Which of the crystals that contain silicon has the volume per atom we need

To find a crystal with a volume per atom of 21.112 Å³ (within 0.600 Å³) among 14 crystals that contain silicon, I ran vdW-DF3-opt1 calculations in Quantum ESPRESSO, one candidate after another. The mean atomic mass of every candidate is already known and is listed below.

| candidate | structure | mean atomic mass (u) |
|---|---|---|
| WSi2 | P6_222 | 80 |
| LiCdAgSiSe4 | I-4 | 71 |
| NiPd2RuSi4 | Pm | 61 |
| MoSi2 | P6_222 | 51 |
| SiC | wurtzite | 20 |
| SiGe | wurtzite | 50 |
| Cu7Si | Fm-3m | 59 |
| SiSe2 | rutile | 62 |
| Ru2SiGe | P2_1 | 76 |
| CdAgAuSiSe4 | I-4 | 95 |
| CdCuAgSiSe4 | I-4 | 78 |
| SiO2 | rutile | 20 |
| W4Si7Ge | Imm2 | 84 |
| Mo3Si4Ge2 | C2 | 61 |

For crystals that contain silicon, previous results suggest that where the mean atomic mass is higher, the volume per atom is mostly larger too. I let that guide the search. CdCuAgSiSe4 was calculated first and gave a volume per atom of 23.638 Å³. Too high, so I moved to a crystal with a lower mean atomic mass, namely LiCdAgSiSe4 (71 u), which gave 24.318 Å³. With LiCdAgSiSe4 the search went backwards, despite the rule of thumb, so the mean atomic mass evidently isn't everything. Being above the target, this pointed towards a lower mean atomic mass, so I took Cu7Si next, with a mean atomic mass of 59 u, and got 11.443 Å³. A linear estimate based on the last two runs points to a mean atomic mass of about 68 u, so I took SiSe2, whose mean atomic mass of 62 u is the nearest remaining. It gave 21.112 Å³. So this is the crystal in question, and the search ended after four runs.